Target: a volume per atom of 35.87 Å³ (within 0.07 Å³) for InSb (wurtzite). The biaxial strain in the (10-10) plane is varied and each setting is calculated with PET-MAD-S 1.6 in UPET 0.3.1. Calculations are available only at -1, 0, +1 and +2 %.

First run: 0 %, giving 34.96 Å³. The current result is too low, and stretching a crystal usually gives it more volume. The search therefore moves to +1 %. This gives 35.42 Å³. Drawing a straight line through the last two runs puts the target near +2.0 %. The closest available setting is +2 %, which gives 35.87 Å³. This satisfies the tolerance. No more settings are tried.